A crystal with a specified surface energy from among films with (11-20) faces that contain fluorine

The aim was to identify, among 8 films with (11-20) faces that contain fluorine, a crystal whose surface energy is 0.56 J/m² to within 0.01 J/m², with each candidate calculated in turn by PET-MAD-S 1.6+D3(BJ) in UPET. The following table collects the mean nearest-neighbour distances of the candidates, which are known from earlier calculations.

| candidate | crystal structure | film | mean nearest-neighbour distance (Å) |
|---|---|---|---|
| SrPbF4(11-20) | R-3m | 8.4 Å | 2.386 |
| KAsF6(11-20) | R-3 | 7.4 Å | 1.866 |
| Sr2CaF6(11-20) | P-3m1 | 7.9 Å | 2.354 |
| BaCaF4(11-20) | R-3m | 6.2 Å | 2.356 |
| CsRbSnF6(11-20) | P3m1 | 6.2 Å | 2.154 |
| CsLaNF(11-20) | R3m | 7.7 Å | 2.465 |
| RbLaF4(11-20) | R-3m | 8.3 Å | 2.393 |
| CsRbTiF6(11-20) | P3m1 | 9.1 Å | 2.084 |

For films with (11-20) faces that contain fluorine, earlier results indicate that the surface energy is mostly higher where the mean nearest-neighbour distance is larger. We use this to guide the choice. Calculated first, RbLaF4(11-20) has a surface energy of 0.58 J/m². Being too high, this led us to a candidate with a smaller mean nearest-neighbour distance, namely SrPbF4(11-20) (2.386 Å), for which the calculation gives 0.56 J/m². The search therefore ends with this crystal, which is the one that was sought.